### ZrO2 (P4_2/mnm): the biaxial strain in the (100) plane that gives the wanted in-plane stress

For ZrO2 (P4_2/mnm), the biaxial strain in the (100) plane giving an in-plane stress of 5.9 GPa (within 0.7 GPa) is determined by a series of PET-OMat-S+D3(BJ) runs in UPET. No settings other than -2.4, -1.2, +1.2 and +2.4 % were considered in the runs.

At -2.4 %, the first run yields -6.9 GPa. The result is too low, and more stretching needs more tensile stress. The next setting is therefore -1.2 %, for which -3.4 GPa is obtained.

A linear estimate from the last two runs places the target at about +2.0 %, so the nearest available setting, +2.4 %, is used. It gives 6.4 GPa. This result lies within the tolerance, so no further runs are made.